Memo: mean nearest-neighbour distance requirement and candidate selection among crystals that contain nickel

To find which of 11 crystals that contain nickel reaches a mean nearest-neighbour distance of 2.71 Å (within 0.03 Å), candidates were run one by one with PBE in VASP. Known values of mean atomic mass for all candidates are given in the following table.

| candidate | mean atomic mass (u) |
|---|---|
| TiNiO3 (R3c) | 30.91 |
| Fe3Ni2 (P4/mmm) | 56.98 |
| NiCuTe2 (P-3m1) | 94.36 |
| Al4CoNi2Pt (I4/mmm) | 59.92 |
| Ni3IrSi2Ge2 (I4mm) | 71.22 |
| Cd3NiS4 (Amm2) | 65.52 |
| MgMn3Ni8Sn4 (Pm-3m) | 70.84 |
| GaNi2As (Pmc2_1) | 65.51 |
| Ni4N (P-43m) | 49.76 |
| Nb3ZnNi (I4mm) | 80.56 |
| FeNi3 (P-6m2) | 57.98 |

Earlier results for crystals that contain nickel show that those with a higher mean atomic mass mostly have a larger mean nearest-neighbour distance. This guides the choice of candidates.

The first candidate is Fe3Ni2, and its mean nearest-neighbour distance comes out as 2.50 Å. That is too low, so a crystal with a higher mean atomic mass is next: MgMn3Ni8Sn4, with a mean atomic mass of 70.84 u. It gives 2.61 Å. Drawing a straight line through the last two points places the target near a mean atomic mass of 83.44 u. Nb3ZnNi (80.56 u) is nearest among those left and gives 2.72 Å. That matches the target of 2.71 Å, and the search ends after three runs.